Search of crystals that contain aluminium by effective electron mass

Which of 11 crystals that contain aluminium has an effective electron mass of 0.8 mₑ, within 0.1 mₑ? The effective electron mass is calculated for one candidate at a time, with LDA in GPAW. Before these calculations, the structures were relaxed with PBE. We already have the band gap of each candidate from earlier calculations. They are listed below.

| candidate | band gap (eV) |
|---|---|
| Al5GaAs3P3 (P31m) | 1.2 |
| LiAlO2 (P4_12_12) | 4.5 |
| AlGa5P6 (P3m1) | 1.2 |
| ScTa2AlO8 (Imm2) | 2.6 |
| Li2AlGaO4 (C2/m) | 4.5 |
| Al2GaSbAs2 (I-4m2) | 0.6 |
| Mg2AlIn3S8 (R-3m) | 1.4 |
| Al4As3P (Pmm2) | 1.2 |
| BaZrAl2O6 (R32) | 3.0 |
| AlInO3 (R3c) | 2.2 |
| ScAlGaN3 (P3m1) | 1.2 |

For crystals that contain aluminium, those with a larger band gap mostly have a larger effective electron mass. This guides the choice.

The first candidate is ScAlGaN3. Its effective electron mass comes out as 0.5 mₑ.

This is too low, so we need a larger band gap. ScTa2AlO8 has 2.6 eV. Its result is 0.9 mₑ.

This is the crystal we were looking for.